Which of 10 crystals of space group Pmm2 that contain oxygen has a mean nearest-neighbour distance of 1.995 Å, within 0.008 Å? We calculate the mean nearest-neighbour distance one candidate at a time with PBE in VASP.

The mean atomic masses of all candidates are available beforehand and listed here:

```
candidate  mean atomic mass (u)
HfTiPb2O6                 73.68
KScTi2O6                  27.58
BaZr2GeO6                 48.84
Ba2Ge2SO5                 53.20
HfNb3O8                   48.77
Ca2CdGeO5                 38.35
SrHf2SnO6                 65.93
HfTi3O8                   37.51
BaMgTi2O6                 35.34
Mg2ScTaO6                 37.05
```

The choice is guided by earlier results for crystals of space group Pmm2 that contain oxygen, where a higher mean atomic mass mostly went along with a larger mean nearest-neighbour distance.

1. The first candidate is SrHf2SnO6, with a mean nearest-neighbour distance of 2.148 Å.
2. That result is too high, so a crystal with a lower mean atomic mass comes next: Ca2CdGeO5, whose mean atomic mass is 38.35 u. It gives 1.992 Å.

The result is close enough to 1.995 Å, so we have found the crystal we were after.